Which of 16 bismuth-doped crystals has a substitution energy of 1.9 eV, within 0.2 eV? The substitution energy is calculated one candidate at a time with PBEsol in VASP.

The table below lists the change in volume per atom of each candidate from earlier calculations.

```
candidate    crystal structure                                                             defect  change in volume (%)
Hg2TeS                     R3m                                         Bi-doped, cell of 28 atoms                   0.2
ZrWN2                    P-6m2                                         Bi-doped, cell of 32 atoms                   2.4
CdCu2SiSe4                 I-4                                         Bi-doped, cell of 32 atoms                   2.4
SnGeSiC                    R3m                                         Bi-doped, cell of 28 atoms                   1.9
K2PdCl4                 P4/mmm                                         Bi-doped, cell of 28 atoms                   1.9
SiGeSnN4                    Pm                                         Bi-doped, cell of 28 atoms                   5.8
Sn4Pb2Se3S3                 Pm                                         Bi-doped, cell of 24 atoms                   1.3
HfSn3O8                   P2/m                                         Bi-doped, cell of 24 atoms                   3.1
InGaZnO4                   R3m                                         Bi-doped, cell of 28 atoms                   5.5
K2CdSe2O6                 R-3m                                         Bi-doped, cell of 44 atoms                   2.4
MgGa2GeN4                 Pmm2  Bi-doped, +2% biaxial strain in the (001) plane, cell of 32 atoms                   2.8
Si2SnO6                     C2                                         Bi-doped, cell of 36 atoms                   1.3
NbO                      Pm-3m                                         Bi-doped, cell of 24 atoms                   3.8
ZnS                     P6_3mc                                         Bi-doped, cell of 32 atoms                   3.7
Co2CuS4                 spinel                                         Bi-doped, cell of 28 atoms                   6.3
Cu2Sb                   P4/nmm                                         Bi-doped, cell of 24 atoms                   1.1
```

For bismuth-doped crystals, a larger change in volume per atom mostly goes with a higher substitution energy. The choice of candidate follows this.

Bi-doped SiGeSnN4 is calculated first. The substitution energy is 3.0 eV. To bring the value down, a crystal with a smaller change in volume per atom is chosen. This is Bi-doped InGaZnO4 (5.5 %), which gives 2.6 eV. This is too high. A crystal with a smaller change in volume per atom is next: Bi-doped NbO, with 3.8 %. It gives 4.5 eV. Contrary to the rule of thumb, the result for Bi-doped NbO moved away from the target. The change in volume per atom is not the only factor here. We go on. To bring the value down, a crystal with a smaller change in volume per atom is chosen. This is Bi-doped Sn4Pb2Se3S3 (1.3 %), which gives 1.8 eV. This crystal matches the target. No further candidates are needed.